# Search among crystals that contain tungsten for a given transverse speed of sound

Which of 10 crystals that contain tungsten has a transverse speed of sound of 4.613 km/s, within 0.070 km/s? This was determined by calculating the transverse speed of sound of one candidate at a time in the unnamed plane-wave code with PBEsol.

From earlier calculations, volume per atom is available for every candidate and is given in the table below.

| candidate | structure | volume per atom (Å³) |
|---|---|---|
| TiW2CN2 | Cm | 9.889 |
| TaVW2 | P4/mmm | 15.419 |
| W6Mo | C2/m | 15.643 |
| TiTaWC3 | I4mm | 10.365 |
| Ti2WMoSi4 | Pmm2 | 14.317 |
| VW3 | Cmmm | 15.037 |
| Ta3Ru2W | P4/mmm | 15.848 |
| AgIrW2 | Pmm2 | 15.154 |
| WMoSiC | Pmm2 | 12.689 |
| TiWSiC | Pmm2 | 13.000 |

Among crystals that contain tungsten, transverse speed of sound mostly falls as volume per atom rises according to earlier results. This trend was used to pick the next candidate. The first candidate is VW3, for which a transverse speed of sound of 2.772 km/s is obtained. As the result is below the target, TiW2CN2 was chosen next for its smaller volume per atom (9.889 Å³). This gives 4.611 km/s. This crystal is thus the one that was sought, found after two runs.